A screen of crystals of space group P-6m2 by elastic constant C12

The goal was to find, among 11 crystals of space group P-6m2, a crystal with an elastic constant C12 of 135.85 GPa, give or take 7.00 GPa. Candidates were calculated one by one with r2SCAN in the unnamed code.

For each candidate, the volume per atom was known from previous calculations. These values are collected in the following table.

\begin{tabular}{lr}
\hline
candidate & volume per atom (Å³) \\
\hline
TaMo3N4 & 10.19 \\
Ni2SeS & 14.21 \\
VMo3N4 & 9.69 \\
TiTaCo6 & 11.42 \\
RbSn2AsBr2 & 32.38 \\
Zr3HfN4 & 11.95 \\
BaAlGe & 28.48 \\
ZrMo3N4 & 10.51 \\
TaMoC2 & 10.89 \\
NbMo3N4 & 10.20 \\
HfTaNb2N4 & 10.85 \\
\hline
\end{tabular}

Earlier results for crystals of space group P-6m2 showed that those with a larger volume per atom mostly had a lower elastic constant C12, and this guided the choice. The first candidate was RbSn2AsBr2, with an elastic constant C12 of 24.33 GPa. Since the value was below the target, Zr3HfN4 was tried next, with a smaller volume per atom of 11.95 Å³. The result was 146.09 GPa. Joining the last two results with a straight line suggested a volume per atom near 13.67 Å³. Ni2SeS, at 14.21 Å³, was the nearest remaining choice and gave 135.57 GPa. The match was close enough to 135.85 GPa, and the search among the crystals ended with this one.